Dependence of the minimum optical phonon frequency of AlBP2 (P-4m2) on the biaxial strain in the (110) plane

The aim is to find the biaxial strain in the (110) plane at which the minimum optical phonon frequency of AlBP2 (P-4m2) reaches 176.60 cm⁻¹, within 0.50 cm⁻¹. Calculations with PBEsol in GPAW are used to answer this. Calculations are available only at the settings -2.25, -1.5, -0.75 and 0 %.

The first run, at 0 %, gives 179.29 cm⁻¹. First run: extreme setting, value too high. Only the settings on one side remain, so −0.75 % comes next. Result: 176.38 cm⁻¹.

That result is within the tolerance, and the search is complete after two runs. If the results are interpolated, the setting that gives exactly 176.60 cm⁻¹ is about −0.693 %.